## Target Debye temperature among crystals of space group P4/mmm

We look among 11 crystals of space group P4/mmm for a Debye temperature of 208.34 K within 10.00 K, calculating one candidate after another with SevenNet-l3i5 in SevenNet 0.13.0.

From earlier calculations, the candidates have the following mean nearest-neighbour distances.

```
candidate    mean nearest-neighbour distance (Å)
Zr3HfN4                                    2.262
BaSr5GaBiO2                                2.824
FeCoNi6                                    2.481
Ta2AlRu3                                   2.688
ZrTiSn2O6                                  2.169
Ba2SnPbO6                                  2.282
Ba2TaCoO6                                  2.161
Co2NiRuSi8                                 2.333
LiLaRu2O6                                  2.116
Y2TiAlO6                                   2.025
ReW3O12                                    1.916
```

Guide: for crystals of space group P4/mmm, earlier results show a lower Debye temperature mostly where the mean nearest-neighbour distance is larger.

Start with Y2TiAlO6: 570.95 K. To come down, the search turns to a larger mean nearest-neighbour distance: BaSr5GaBiO2 (mean nearest-neighbour distance 2.824 Å) yields 192.06 K. Linear estimate from the last two results: mean nearest-neighbour distance about 2.790 Å. Closest remaining: Ta2AlRu3 at 2.688 Å, result 213.78 K. This matches 208.34 K within the tolerance, so this crystal is the one looked for.